For 11 crystals of two elements I look for a density of 18.6 g/cm³, allowing 0.3 g/cm³. The density is calculated in GPAW 26.7.0 with PBE, one candidate after another. Each candidate's mean atomic mass is given below. These values are known before the search starts.

\begin{tabular}{lrr}
\hline
candidate & structure & mean atomic mass (u) \\
\hline
Hf2Cu & I4/mmm & 140 \\
Pt2Ge3 & P-3m1 & 122 \\
Hf2Ag & I4/mmm & 155 \\
Cu3Pt & Fm-3m & 96 \\
CoSi2 & CdI2 type & 38 \\
SiGe7 & Amm2 & 67 \\
WSn2 & P6\_422 & 140 \\
In2Pt & antifluorite & 142 \\
InCu & R-3m & 89 \\
Pt3Pb & Cu3Au type & 198 \\
Li3Al & I4/mmm & 12 \\
\hline
\end{tabular}

In earlier results for crystals of two elements, crystals with a higher mean atomic mass mostly had a higher density. I rely on this when picking the next candidate.

WSn2 comes first and gives 11.8 g/cm³.

To bring the value up I take Pt3Pb, whose mean atomic mass of 198 u is higher. It yields 18.7 g/cm³.

With this result the crystal matches the target, and I stop.